At which strain along [100] under uniaxial stress does MoPb2O5 (C2/m) reach a volume per atom of 17.281 Å³, within 0.010 Å³? We answer that by running PBEsol calculations in Quantum ESPRESSO 7.5. Keep in mind that the choices are 0, +1, +2 and +3 %. We can't do a run at any other setting.

At 0 %, the result is 17.136 Å³. The value so far is too low, and we know that stretching a crystal usually gives it more volume. That points us to +1 %, which gives 17.207 Å³. The linear estimate from the last two runs puts the target at about +2.0 %. At +2 %, the nearest option, we get 17.276 Å³. So we're within the tolerance, and that ends the search.